### Searching films with (010) faces that contain tin for a wanted surface energy

Goal: find a crystal among 12 films with (010) faces that contain tin with a surface energy of 0.928 J/m² ± 0.030 J/m². Each candidate gets its own MACE-MPA-0 run in MACE.

The table lists the mean nearest-neighbour distance of each candidate, known from previous calculations.

| candidate | crystal structure | film | mean nearest-neighbour distance (Å) |
|---|---|---|---|
| CdAuSn8(010) | C222 | 11.8 Å | 2.90 |
| Ni3Sn3Bi(010) | Cm | 10.2 Å | 2.62 |
| TiSnO4(010) | Cmmm | 6.7 Å | 1.97 |
| MgSn2O3(010) | P2_1/m | 6.0 Å | 2.07 |
| Cu2SnS3(010) | Cc | 17.2 Å | 2.31 |
| Ni3Ag2Sn2(010) | Cm | 10.0 Å | 2.55 |
| HfZn2SnO6(010) | P2_1/c | 5.4 Å | 1.97 |
| Sn5Sb(010) | Cm | 12.1 Å | 3.04 |
| AuPdSn8(010) | C222 | 5.8 Å | 2.82 |
| InPtSn(010) | Pmmn | 9.1 Å | 2.76 |
| SnPb4S5(010) | Immm | 11.6 Å | 2.69 |
| CdSn2Te2Se(010) | P2_1/m | 8.8 Å | 2.84 |

Guide for the choice: in earlier results for films with (010) faces that contain tin, those with a larger mean nearest-neighbour distance mostly have a lower surface energy. Candidate 1 is InPtSn(010), with a surface energy of 0.696 J/m². Too low. Going to a smaller mean nearest-neighbour distance, I picked Ni3Sn3Bi(010) (2.62 Å), which gives 0.868 J/m². A linear estimate from the two most recent results suggests a mean nearest-neighbour distance of approximately 2.57 Å. The nearest remaining candidate is Ni3Ag2Sn2(010), with 2.55 Å, which yields 0.939 J/m². This result fits, so this crystal is the answer and the search ends.